**Selection of a crystal from films with (11-20) faces by its electron affinity**

The question is which of 14 films with (11-20) faces has an electron affinity of 3.3 eV, within 0.1 eV. The electron affinity is calculated with PBE in SIESTA, one candidate at a time. Structures were not relaxed in this step. They had been relaxed beforehand with PBEsol. For each candidate, the band gap was calculated earlier. The table below collects these values.

```
candidate         crystal structure             film  band gap (eV)
In2AsP(11-20)                   R3m            8.5 Å           1.25
YZnPO(11-20)                   R-3m            9.6 Å           1.29
NaNbO3(11-20)                   R3c           11.0 Å           2.48
AlN(11-20)                 wurtzite            6.2 Å           2.90
LaYO3(11-20)                  P-3m1            7.6 Å           3.17
ZnSiN2(11-20)                   R3m            6.1 Å           1.52
In3AsPN(11-20)                 P3m1            6.0 Å           0.47
AlGa3AsP3(11-20)                R3m            7.8 Å           1.19
Ge(11-20)                  P6_3/mmc  8.0 Å, H-capped           1.62
ZnS(11-20)                   P6_3mc            5.7 Å           3.07
In2SbP(11-20)                   R3m            4.4 Å           1.61
GaInS3(11-20)                   R3c           12.7 Å           1.49
Mn3Cd2Te5(11-20)                R3m            4.5 Å           0.51
InN(11-20)                 wurtzite            3.5 Å           1.28
```

Guide for the search: earlier results for films with (11-20) faces. In these, the electron affinity is mostly smaller where the band gap is larger. First, Mn3Cd2Te5(11-20) is tried. Its electron affinity is 4.1 eV. The last result is too high. A crystal with a larger band gap is next. This is AlGa3AsP3(11-20), with a band gap of 1.19 eV. It gives 4.1 eV. Since the value is too high, Ge(11-20) follows. Its band gap of 1.62 eV is larger. The calculation gives 3.0 eV. By a straight line through the last two points, the target needs a band gap of about 1.50 eV. Of the remaining crystals, GaInS3(11-20) is closest with 1.49 eV. It yields 5.0 eV. The value lies above the target. So the next candidate should have a larger band gap. In2SbP(11-20) is chosen, at 1.61 eV. Its result is 3.3 eV. This crystal matches the target of 3.3 eV. The search is complete after five runs.